**Finding the biaxial strain in the (100) plane that gives MgZnCd2O4 (Pm) the wanted band gap**

I searched for the biaxial strain in the (100) plane that gave MgZnCd2O4 (Pm) a band gap of 0.56 eV within 0.01 eV, calculating each setting with PBE+D4 in CP2K. The geometries came from an earlier relaxation with PBEsol. I was limited to runs at -1.6, -0.8, 0, +0.8 and +1.6 %, so no intermediate settings were tried.

I started at 0 %, which gave 0.54 eV. The value was below the target, but a single run gave no direction, so I tried -0.8 % as well. That gave 0.52 eV. From a linear estimate based on the last two runs, the target lay at about +0.80 %. I used +0.8 %, the nearest setting available, and got 0.56 eV. That matched the target of 0.56 eV within the tolerance, so I stopped.